## Screening crystals that contain carbon for a target Young's modulus

Which of 11 crystals that contain carbon has a Young's modulus of 424.9 GPa within 10.0 GPa? Candidates calculated in turn with PET-OMat-S using UPET 0.3.1.

Candidates with their formation energy, as calculated before:

```
candidate   structure  formation energy (eV/atom)
Si3Ge6C            Cm                        0.21
Ta3Si3C5           Cm                        0.15
Ta2NbC3          C2/m                       -0.61
Zr2Hf3C5         C2/m                       -0.97
Ti2VCN2          I4mm                       -1.26
Hf3CN2          P-3m1                       -1.59
Si2Ge3C          P3m1                        0.34
Si10GeSn8C         P1                        0.21
LiCo3C          Pm-3m                        0.04
WSi3C4          P-43m                        0.20
TaWSi2C4         P3m1                        0.12
```

Previous results for crystals that contain carbon: higher formation energy, mostly lower Young's modulus. Used to order the candidates.

The first candidate, Zr2Hf3C5, gives 394.2 GPa.

This is too low, so the next candidate has a lower formation energy: Ti2VCN2, with -1.26 eV/atom. It gives 427.9 GPa.

Accepted as the crystal looked for. Total: two runs.